# Finding the share of Cl replaced by I that gives Cs2PtCl4 (P4/mmm) a target band gap

The aim is to find the share of Cl replaced by I that brings the band gap of Cs2PtCl4 (P4/mmm) to 2.557 eV, with a tolerance of 0.009 eV. Runs were done with HSE06@PBE in GPAW 26.7.0. Structural relaxation was done separately with PBEsol, and the relaxed structures were used as input. Only a fixed set of settings can be used for the runs, namely 0, 50, 75 and 100 %.

The initial run was done at 50 % and yields 2.581 eV. Too high a value is obtained. To find the direction, a further run was made at 100 %, with a result of 2.352 eV.

Since the target falls between the values obtained at 50 % and 100 %, a run at 75 % was made, giving 2.558 eV. The target of 2.557 eV is thus met within tolerance, and the search stops here.